For Rb5CuSe3 (P-62m), we look for the biaxial strain in the (11-20) plane at which the band gap equals 1.22 eV within 0.01 eV. Each run uses HSE06 in VASP. The crystal structures used here come from an earlier relaxation with PBE. The setting must come from the list 0, +1, +2 and +3 %, as these are the only values at which a run is possible.

The first run, at 0 %, gives 1.31 eV.

An extreme setting starts the search, and its result exceeds the target. This leaves candidates on one side only. Among them, +2 % comes next and gives 1.23 eV.

The value falls within the tolerance, which concludes the search.